## Finding a crystal with a wanted density among crystals of space group Pmm2 that contain arsenic

Which of 12 crystals of space group Pmm2 that contain arsenic has a density of 3.0 g/cm³, within 0.1 g/cm³? To find out, I calculated the density of the candidates one at a time with PBE in the unnamed plane-wave code. Each candidate's mean atomic mass, known in advance, is given below:

| candidate | mean atomic mass (u) |
|---|---|
| Ga4Sb3As | 90 |
| In2SbAs | 107 |
| Al3BAs4 | 49 |
| In5Sb3As2 | 109 |
| Ga3InAs4 | 78 |
| Al5As | 35 |
| Al3InAs4 | 62 |
| AlGa5As6 | 69 |
| GaAs | 72 |
| In3Sb2As | 110 |
| Al5GaAs6 | 55 |
| GaAl3As4 | 56 |

Earlier results for crystals of space group Pmm2 that contain arsenic show that those with a higher mean atomic mass mostly have a higher density. I used this to guide the choice of candidates. The search began with In5Sb3As2, which gave 6.7 g/cm³. As the value was too high, I moved to Al5As, whose mean atomic mass of 35 u is lower. It gave 3.0 g/cm³. This crystal is therefore the one sought, found after two runs.